Controlling the band gap of Si (diamond) with the pressure

For Si (diamond), we look for the pressure that brings the band gap to 0.480 eV, allowing a tolerance of 0.007 eV. Each run is a PBE calculation in VASP. We are restricted here to a fixed set of settings, namely 0, 2, 4, 6 and 8 GPa.

We begin at 4 GPa, which gives 0.536 eV. This is too high, and a single run does not tell us which way to go, so we make a second run at 2 GPa. It gives 0.572 eV.

Fitting a straight line to the last two points, we expect the target at roughly 7.1 GPa. The closest available choice, 8 GPa, yields 0.467 eV. The results at 4 GPa and 8 GPa bracket the target. A run at 6 GPa, in between, gives 0.501 eV. At this point the search stops. The results for 6 GPa and 8 GPa, two adjacent settings, enclose the target of 0.480 eV, but neither is within the tolerance, and no setting lies between them. Of the two, 8 GPa comes closest with 0.467 eV. Interpolating linearly, one would expect the target near 7.2 GPa.